We want the biaxial strain in the (110) plane at which the band gap of ScTaSi2O8 (I-4m2) reaches 3.725 eV, within 0.003 eV. PBE calculations in GPAW answer this. PBEsol provides the relaxed structures. The calculations here start from them. Only a fixed set of settings is available: -0.75, 0, +0.75 and +1.5 %.

At 0 % the calculation gives 3.718 eV.

We fall short of the target. A second run at −0.75 % shows the direction. It gives 3.726 eV.

This is close enough. We end the search here.